At what pressure does the minimum optical phonon frequency of TaNbP2 (P-6m2) come to 188.01 cm⁻¹, within 0.90 cm⁻¹? Calculations with r2SCAN+rVV10 in the unnamed code will settle this. We should keep in mind that runs can only be made at the following settings: 0, 4, 8 and 16 GPa.

A first run at 8 GPa yields 197.42 cm⁻¹. The value is above the target. With a single point the direction is not yet known, so a second run follows at 16 GPa. It gives 205.32 cm⁻¹.

From a linear estimate based on the last two runs, the target should lie near −1.5 GPa. The run at 0 GPa, as close as the settings allow, gives 188.31 cm⁻¹. This meets the target: at 0 GPa the value is 188.31 cm⁻¹, after three runs in all.

Set out in sequence, the runs just described are as follows.

```
pressure (GPa),min. optical phonon at Γ (cm⁻¹)
8,197.42
16,205.32
0,188.31
```